Locating the biaxial strain in the (0001) plane at which CdPbSeS (R3m) reaches a target band gap

Calculations with rev-vdW-DF2 in VASP determine the biaxial strain in the (0001) plane at which CdPbSeS (R3m) has a band gap of 0.791 eV, to within 0.010 eV. The available settings are limited to -1.5, 0, +1.5 and +3 %.

The first run, at 0 %, gives 0.713 eV. The result falls short of the target, but one point does not fix the direction. Second run at −1.5 %: 0.617 eV. From a straight line through the two latest results, the target is expected near +1.2 %. At +1.5 %, the nearest setting available, the result is 0.792 eV. This is within tolerance. The search ends.